For AlNi (CsCl type), the question was at which thickness of a film with (110) faces its density of states near the Fermi level would equal 0.473 states/eV per atom, to within 0.010 states/eV per atom. Runs with LDA in CP2K were made to answer it. Only the settings 4, 10.1, 16.2 and 22.3 Å were available for the runs.

The search began at 16.2 Å, which gave 0.433 states/eV per atom.

The value was too low. Since one run alone did not show which way to go, a second run followed at 10.1 Å, giving 0.473 states/eV per atom. That value was close enough to 0.473 states/eV per atom, and no further runs were made. In total the search took two runs.